### In search of the right strain along [100] under uniaxial stress: the volume per atom of Hf4CN3 (Cmmm)

Calculations with PET-MAD-S 1.6, performed in UPET 0.3.1, are used to locate the strain along [100] under uniaxial stress at which Hf4CN3 (Cmmm) has a volume per atom of 11.70 Å³, within 0.02 Å³. Within this study, a crystal can be computed at -3, -1.5, 0, +1.5 and +3 % only.

The search begins at 0 %, where the result is 11.87 Å³. It is well established that stretching a crystal usually gives it more volume. As the current result was too high, the setting -1.5 % was the sensible next choice, and it returned 11.78 Å³. A linear estimate from the two most recent results points to roughly -2.8 %. The closest setting that can be used is -3 %, and it yields 11.69 Å³. The result falls within the tolerance, which concludes the search.

The runs described above are gathered here in a single table, arranged in the order of their execution.

```json
[
  {"strain (%)": 0, "volume per atom (Å³)": 11.87},
  {"strain (%)": -1.5, "volume per atom (Å³)": 11.78},
  {"strain (%)": -3, "volume per atom (Å³)": 11.69}
]
```